Finding a crystal with a given elastic constant C33 among crystals of three elements

Using PET-OMAD-S in UPET, we look through 14 crystals of three elements one by one for an elastic constant C33 of 438.2 GPa, within 20.0 GPa. The volume per atom of each candidate is already known from earlier calculations and is listed below.

```json
[
  {"candidate": "TiSiC (I-4m2)", "volume per atom (Å³)": 11.456},
  {"candidate": "CdPtF6 (R-3)", "volume per atom (Å³)": 13.969},
  {"candidate": "TaSi5C6 (P3m1)", "volume per atom (Å³)": 10.977},
  {"candidate": "Mo6SbSe8 (R-3)", "volume per atom (Å³)": 20.020},
  {"candidate": "PtSn3S8 (R-3m)", "volume per atom (Å³)": 22.413},
  {"candidate": "Al2HgTe4 (I-4)", "volume per atom (Å³)": 31.597},
  {"candidate": "Cd4HgS5 (I-4m2)", "volume per atom (Å³)": 24.849},
  {"candidate": "CsGeI3 (R3m)", "volume per atom (Å³)": 40.638},
  {"candidate": "TaMoN2 (P-3m1)", "volume per atom (Å³)": 10.213},
  {"candidate": "ZrTa2N3 (P-62m)", "volume per atom (Å³)": 11.578},
  {"candidate": "GeSnPb4 (P3m1)", "volume per atom (Å³)": 36.894},
  {"candidate": "GaInS3 (R3c)", "volume per atom (Å³)": 19.910},
  {"candidate": "Ta2Al5Ag (P4/mmm)", "volume per atom (Å³)": 16.049},
  {"candidate": "GaIn5P6 (P31m)", "volume per atom (Å³)": 24.459}
]
```

For crystals of three elements, previous results suggest that the elastic constant C33 is usually lower when the volume per atom is larger. This steers the search.

A first calculation, for GeSnPb4, yields an elastic constant C33 of 53.0 GPa. This is below the target, so we move to a crystal with a smaller volume per atom, namely Mo6SbSe8 (20.020 Å³), which gives 201.2 GPa. Too low, then, so we look for a smaller volume per atom and pick TaMoN2 (10.213 Å³). The result is 727.9 GPa. The last two results, taken on a straight line, reach the target at a volume per atom of approximately 15.607 Å³. The candidate closest to this value is Ta2Al5Ag (16.049 Å³), for which the result is 213.2 GPa. From a straight line through the last two results, the volume per atom we want is about 13.498 Å³. The nearest remaining candidate is CdPtF6 (13.969 Å³), giving 59.9 GPa. For CdPtF6, the result moves away from the target, which the rule of thumb did not lead us to expect. Other factors besides the volume per atom must play a part, so the search goes on. Since the value is too low, a crystal with a smaller volume per atom comes next. That is TaSi5C6, at 10.977 Å³, and it yields 448.6 GPa. The result meets the target of 438.2 GPa, so this is the crystal we wanted.